## Finding the biaxial strain in the (001) plane that gives Ta6CN2 (C2/m) the wanted in-plane stress

Let's find which biaxial strain in the (001) plane brings the in-plane stress of Ta6CN2 (C2/m) to 4.096 GPa, within 1.000 GPa. The calculations use PBEsol in CP2K 2026.2. The set of possible runs is limited to -2.4, -1.2, +1.2 and +2.4 %.

At +2.4 %, the first calculation comes out at 8.845 GPa.

The current value is too high. It is known that more stretching needs more tensile stress. Following that, the next setting is -1.2 %, with a result of -5.081 GPa.

Using a straight line through the two latest runs, we'd expect the target at about +1.2 %. We run the nearest setting, +1.2 %, and get 4.612 GPa.

This is close enough to the target of 4.096 GPa, and we can stop.